**Crystals that contain magnesium: picking one by its density**

Which of these 11 crystals that contain magnesium has a density of 5.5 g/cm³, within 0.1 g/cm³? We find out by running TPSS in VASP on one candidate at a time.

For each candidate, the mean atomic mass is already known. Here it is:

\begin{tabular}{lr}
\hline
candidate & mean atomic mass (u) \\
\hline
CsMgF3 (cubic perovskite) & 43 \\
Mg2CdBi2 (P-3m1) & 116 \\
Na2MgPb (P6\_3/mmc) & 69 \\
SrMg2Bi2 (P-3m1) & 111 \\
CaMg2Bi2 (P-3m1) & 101 \\
BaMg2Bi2 (P-3m1) & 121 \\
MgPb2Se2S (P3m1) & 105 \\
MgSnBiP (I2\_12\_12\_1) & 96 \\
Mg6SiSn2 (Immm) & 46 \\
Mg3CdSe4 (Cm) & 63 \\
MgO (P6\_3mc) & 20 \\
\hline
\end{tabular}

Among crystals that contain magnesium, a higher mean atomic mass mostly goes with a higher density, judging by earlier results. That guides our choice here. First up is Mg6SiSn2. It comes out at 3.1 g/cm³. That lands too low. We choose MgPb2Se2S, which has a higher mean atomic mass of 105 u, and get 6.8 g/cm³. The linear estimate from our last two results points to a mean atomic mass of about 84 u. We take MgSnBiP, nearest at 96 u, and get 5.2 g/cm³. A straight line through the last two results puts the target at a mean atomic mass of about 98 u. Of the crystals left, CaMg2Bi2 comes nearest, at 101 u, and gives 5.5 g/cm³. That is the one we want, so we stop the search after four runs.